## TaNb2CN2 (Imm2): finding the biaxial strain in the (010) plane that gives the wanted density

We want the density of TaNb2CN2 (Imm2) to be 9.86 g/cm³, give or take 0.03 g/cm³. The setting we change is the biaxial strain in the (010) plane. Each run is a PBE calculation in the unnamed code. The calculations can be done at -2, -1, 0, +1 and +2 %. No other settings are available.

At 0 %, the first run gives 10.19 g/cm³. The last value was too high. Since stretching a crystal usually lowers its density, the right move is toward +1 %. The result there is 10.03 g/cm³. Using a straight line through the last two runs, we expect the target near +2.1 %. The closest setting is +2 %, and it gives 9.88 g/cm³. The search ends here, after three runs, since this result meets the target within the tolerance.